Tuning the pressure of AgBr (rock salt) by volume per atom

Which volume per atom gives AgBr (rock salt) a pressure of 1.3 GPa, within 0.1 GPa? This is determined with BLYP+D4 in VASP 6.6.1. The settings open to calculation are 23.644, 24.117, 24.589 and 25.062 Å³, and no others.

The first run, at 24.589 Å³, gives −0.6 GPa.

The value so far is too low. Since a smaller volume means a higher pressure, the next run uses 23.644 Å³, which gives 1.3 GPa.

The result is within the tolerance, and the search stops.